Which of 9 crystals of four elements has a band gap of 0.67 eV, within 0.10 eV? The band gap is calculated with PBE in ABINIT, one candidate at a time. Each candidate has a formation energy from earlier calculations. These are listed below.

```
candidate   structure  formation energy (eV/atom)
AlInAsP          Pmm2                       -0.38
YbTlSeS           R3m                       -1.13
Zr2SiSnO8       I-4m2                       -2.64
LiNb2HO6           R3                       -2.15
AlIn2SbAs2       P3m1                       -0.21
AlGa2In2P5        R3m                       -0.36
BaNaGa3P4       P-43m                       -0.14
LiV2HO6            R3                       -1.89
RbLi6BiO6        R-3m                       -1.66
```

For crystals of four elements, earlier results link a higher formation energy to a smaller band gap in most cases. Candidates are chosen with this in mind. For LiNb2HO6, the first candidate, the band gap is 3.07 eV. Above target, so the next candidate is AlInAsP, with a higher formation energy of -0.38 eV/atom. It gives 0.88 eV. By a linear estimate, the target corresponds to a formation energy of about -0.21 eV/atom. Among the remaining crystals, AlIn2SbAs2 at -0.21 eV/atom is closest. It gives 0.00 eV. A straight line through the two latest results gives a formation energy of about -0.34 eV/atom. AlGa2In2P5 comes nearest with -0.36 eV/atom, and its result is 0.84 eV. After four runs, the search stops without a result. The target was 0.67 eV. The results and the search rule place the formation energy of the wanted crystal between -0.36 eV/atom and -0.21 eV/atom, and none of the remaining candidates has a formation energy in this interval. The nearest value came from AlGa2In2P5, at 0.84 eV.